This section searches 8 crystals of space group I4/mmm that contain copper for a density of 8.79 g/cm³, with a tolerance of 0.20 g/cm³. We compute the density of one candidate after another with r2SCAN+rVV10 in VASP. For every candidate the mean atomic mass is already known. The table gives it.

```
candidate	mean atomic mass (u)
GaCu2	66
Cu2Pt	107
ScCu2	57
Cu2Pd	78
Cu2Ag	78
Al2Cu	39
CdCu2	80
NiCu2	62
```

Within crystals of space group I4/mmm that contain copper, a crystal with a higher mean atomic mass mostly also has a higher density, according to earlier results. The choice of the next candidate rests on this.

The search starts with Al2Cu. Its density is 4.61 g/cm³. We are below the target and move to GaCu2, whose mean atomic mass of 66 u is higher. This gives 8.79 g/cm³. This crystal matches the target 8.79 g/cm³ and ends the search after two runs.